Which biaxial strain in the (010) plane puts the strain normal to the plane of ZnCu6Bi (Pmm2) at -1.9 %, within 0.4 %? Calculations with PBE in VASP settle it. Runs are only available at -2, -1, +1 and +2 %.

A first run at +2 % gives -3.1 %. Since a crystal that is stretched in a plane usually gets thinner across it and the value so far is too low, +1 % is the next setting to try. It gives -1.7 %. This is within the tolerance, and the search is done.